For Ba3ZrTi2O9 (P4mm), the strain along [100] under uniaxial stress giving a mean nearest-neighbour distance of 2.1495 Å within 0.0006 Å is located with PBEsol calculations in VASP 6.6.1. Runs are restricted to -1.2, 0, +1.2 and +2.4 %, and no other settings can be used.

At +1.2 %, a value of 2.1482 Å is obtained. It is known that stretching a crystal usually moves its atoms apart. With the current value too low, +2.4 % was therefore chosen next, and 2.1496 Å was obtained. Since the target is reached within the tolerance, the search is complete.